We ask at which thickness of a hydrogen-capped film with (11-20) faces the ionisation energy of Si (P6_3/mmc) reaches 5.32 eV, within 0.03 eV, and answer with LDA calculations in VASP 6.6.1. Here the calculation accepts only a few settings, namely 5.7, 7.6, 9.5 and 11.4 Å.

We begin at 9.5 Å, which gives 4.86 eV. The result is below the target. To find the direction, we run at 11.4 Å as well, and obtain 4.74 eV. The change goes the wrong way. On the other side, at 7.6 Å, we find 5.03 eV. The value approaches the target but does not reach it. At 5.7 Å, further along, we get 5.34 eV. That value lies close enough to the target, 5.32 eV, and we stop after four runs.